Ni (fcc): lattice parameter a against share of Ni replaced by Mn

Runs with MEAM in LAMMPS are used to find the share of Ni replaced by Mn at which Ni (fcc) reaches a lattice parameter a of 3.5272 Å. A deviation of up to 0.0010 Å is accepted. We can run at 0, 3.7, 6.25 and 12.5 %. No other settings are possible.

The first run, at 6.25 %, gives 3.5318 Å. Too high so far. To find the direction, we try 0 %. The result is 3.5214 Å.

A straight line through the two latest points suggests 3.5 %. Running at 3.7 %, as close as the settings allow, gives 3.5274 Å. This result meets the target. The search stops after three runs.